### Finding the share of As replaced by P that gives Al2Ga2InAs5 (Cm) a chosen band gap

Which share of As replaced by P gives Al2Ga2InAs5 (Cm) a band gap of 1.004 eV, within 0.100 eV? To find out, we calculate the band gap with PBE in VASP at several settings. We can carry out runs at 0, 20, 60, 80 and 100 % and at no other settings.

At 0 %, the starting point, the result is 0.536 eV. An extreme setting was used first, and it produced a value below what we want. The search can only go one way from there. The next run, with 60 %, gives 1.235 eV. Since 0 % and 60 % bracket the target, the next run is at 20 %, between the two. The result is 0.738 eV. No available setting meets the tolerance. The neighbours 20 % and 60 % bracket 1.004 eV, yet both miss it by too much. The best we can offer is 60 %, which gives 1.235 eV. Interpolating linearly between them puts the target at roughly 41 %.